Density of BP (zinc blende) and the biaxial strain in the (111) plane required for a given value

Calculations with PBEsol in VASP are carried out at several values of the biaxial strain in the (111) plane until the density of BP (zinc blende) lies within 0.01 g/cm³ of 3.13 g/cm³. Calculations are available at the following settings only: -3.6, -2.4, -1.2 and 0 %.

A first run at 0 % gives 3.00 g/cm³. The value so far is too low. Since stretching a crystal usually lowers its density, the next setting is -2.4 %, which gives 3.14 g/cm³. That result lies within the tolerance, and the search is complete.